Among 11 crystals of space group P-4m2 that contain oxygen, which one comes to a band gap of 3.08 eV, within 0.20 eV? To find out, HSE06 calculations are run in the unnamed code, one crystal at a time. All structures used here come from an earlier relaxation with r2SCAN. Below, the candidates are listed with their known mean atomic masses.

| candidate | mean atomic mass (u) |
|---|---|
| TiGe3O8 | 32.81 |
| In2O3 | 55.53 |
| ZnCdO2 | 52.45 |
| LaNbO4 | 49.30 |
| MgZnO2 | 30.42 |
| CaZnO2 | 34.36 |
| ScNbO4 | 33.64 |
| TiSi3O8 | 21.68 |
| Ti3GeO8 | 28.69 |
| YNbO4 | 40.97 |
| LuNbO4 | 55.31 |

Earlier results for crystals of space group P-4m2 that contain oxygen show that those with a higher mean atomic mass mostly have a smaller band gap. This guides the choice of the next candidate.

The first candidate is TiSi3O8, with a band gap of 6.03 eV.

Above the target. Next is YNbO4, with a mean atomic mass of 40.97 u, which is higher. The calculation gives 3.15 eV.

So this crystal meets the target 3.08 eV, and no further candidates need to be checked.